Choice of strain along [100] under uniaxial stress for a target maximum zone-centre phonon frequency without LO shift in ZrTiCN (P4/mmm)

I ask at which strain along [100] under uniaxial stress the maximum zone-centre phonon frequency without LO shift of ZrTiCN (P4/mmm) reaches 614.37 cm⁻¹, within 2.00 cm⁻¹, and answer it with PBEsol calculations in VASP. Only the settings -1.5, 0, +1.5 and +3 % are open to calculation.

At -1.5 % the result is 630.91 cm⁻¹. The first run used a setting at one end of the available range, and its result was too high. Only the settings on one side of it are left, so I run +1.5 % next. It gives 605.76 cm⁻¹. The linear estimate through the last two points is +0.5 %. Taking the nearest available setting, 0 %, I obtain 613.80 cm⁻¹. With this value inside the tolerance, the search is complete after three runs.